For Li2MnF4 (Cmmm), the biaxial strain in the (001) plane is changed until the band gap is 1.91 eV, within 0.01 eV. All runs are done with PBEsol in VASP 6.6.1. Only the values -2, -1, 0, +1 and +2 % can be sampled in the calculations.

The search begins at -2 %, which gives 1.97 eV.

Run one used the outermost setting, and the value came out too high. The remaining settings are all on one side. The search moved to -1 %. This run gave 1.94 eV.

From a straight line through the last two points, the target lies at about 0.0 %. The run at 0 % gives 1.91 eV.

This meets the target of 1.91 eV within the tolerance. The search ends.